Here we search 12 crystals of the NiAs type for one whose bulk modulus comes to 127 GPa within 5 GPa. Calculations with PBE in VASP 6.6.1 are run for one candidate at a time. We begin with what earlier calculations tell us: the volume per atom of every candidate, shown in the table below.

```
candidate  volume per atom (Å³)
BiSb                      33.21
NiSi                      12.85
NbP                       15.95
InP                       21.61
AuHg                      23.98
NbAs                      17.67
GaAs                      19.83
InN                       13.44
NiGe                      14.24
TcN                        9.67
InTe                      31.45
TiAs                      17.79
```

Our choice was guided by earlier results for crystals of the NiAs type, which show that those with a larger volume per atom mostly have a lower bulk modulus.

We start with InTe. Its bulk modulus is 39 GPa. That is too low. The next candidate should have a smaller volume per atom, so we choose AuHg, with 23.98 Å³, and obtain 63 GPa. This is too low, so we next take a crystal with a smaller volume per atom: TiAs, whose volume per atom is 17.79 Å³. It gives 116 GPa. Drawing a straight line through the last two results, we expect the target near a volume per atom of 16.51 Å³. The closest remaining candidate is NbP (15.95 Å³), which yields 184 GPa. A linear estimate from the last two results points to a volume per atom of roughly 17.49 Å³. Among the crystals not yet calculated, NbAs is nearest at 17.67 Å³, and we obtain 158 GPa. At this point the search comes to an end. The rule and the results so far call for a volume per atom between 17.67 Å³ and 17.79 Å³, but every candidate still untried lies outside that range. The closest value obtained was 116 GPa, for TiAs.